**Adjusting the biaxial strain in the (0001) plane to set the electronic permittivity of GaAlN2 (P3m1)**

For GaAlN2 (P3m1), the question is which biaxial strain in the (0001) plane brings the electronic permittivity to 5.12, within 0.01. Runs with PBEsol in the unnamed plane-wave code settle it. We are restricted to the settings -3, -1.5, 0, +1.5 and +3 %, since these are the only ones for which calculations can be run.

At +1.5 %, the starting point, the result is 5.25. That lies above the target, but from one point we cannot yet tell the direction. A second run at -1.5 % gives 5.12. The result meets the target of 5.12 within the tolerance, which ends the search after two runs.